### Matching a desired effective electron mass within crystals that contain antimony

Calculations with PBEsol in VASP 6.6.1 were performed for one candidate at a time, in order to identify among 11 crystals that contain antimony one whose effective electron mass is 0.33 mₑ, within 0.02 mₑ. Values of the minimum direct gap, obtained in earlier calculations, are available for all candidates and are listed below.

| candidate | structure | minimum direct gap (eV) |
|---|---|---|
| LuPb2SbO6 | P4/mmm | 0.3 |
| B6Sb | R-3m | 2.4 |
| NaSbO3 | Cmcm | 1.0 |
| InBSbP | R3m | 0.6 |
| B5SbAs4 | R3m | 1.7 |
| Ca2BiSbO6 | C2/m | 2.7 |
| Al3InSb3As | Cm | 0.3 |
| Ga5SbAs3P | Cm | 0.3 |
| Li2TaSbO6 | R-3 | 3.4 |
| CsSbI4 | Cmmm | 1.4 |
| B4Sb3P | P-43m | 0.8 |

For crystals that contain antimony, earlier results indicate that the effective electron mass is mostly larger where the minimum direct gap is larger. This was taken into account when the candidates were chosen.

First, CsSbI4 was calculated, yielding an effective electron mass of 0.56 mₑ. As the value exceeded the target, Al3InSb3As, whose minimum direct gap is smaller at 0.3 eV, was calculated next and gave 0.08 mₑ. As the value fell short of the target, NaSbO3, whose minimum direct gap is larger at 1.0 eV, was calculated next and gave 0.48 mₑ. A straight line through the last two results places the target at a minimum direct gap of about 0.7 eV. Of the remaining candidates, InBSbP comes nearest (0.6 eV), and it gave 0.32 mₑ. The search was accordingly concluded, this crystal being the one that was looked for.